A search of crystals that contain beryllium for a given Debye temperature

Which of 14 crystals that contain beryllium reaches a Debye temperature of 648.90 K, within 20.00 K? Candidates are calculated one after another with PBE in VASP 6.6.1. Mean atomic mass is already known for each candidate:

```
candidate	mean atomic mass (u)
ZnBeCdS3 (P3m1)	47
Be4CdSe5 (I-4m2)	54
BeSiAs2 (I-42d)	47
Be3HgS4 (P3m1)	44
Mg2BeCd2Te5 (R3m)	92
MgBe3O4 (Cm)	14
BeHgS2 (R3m)	68
Be2HgTe2Se (I-4m2)	92
BeCo (CsCl type)	34
BeCd2TeSe2 (P3m1)	87
Be3HgO4 (I-42m)	36
LiBeP (P4/nmm)	16
Zn3BeS4 (P-43m)	42
HfBe5 (P6/mmm)	37
```

In earlier results for crystals that contain beryllium, the mean atomic mass and the Debye temperature mostly move in opposite directions. A candidate with a higher mean atomic mass is therefore expected to have a lower Debye temperature.

Candidate one, Be3HgO4, yields 535.63 K. The result is below target. Next is LiBeP, with a lower mean atomic mass of 16 u, giving 651.04 K. With this result inside the tolerance, this crystal is the answer. The search ends.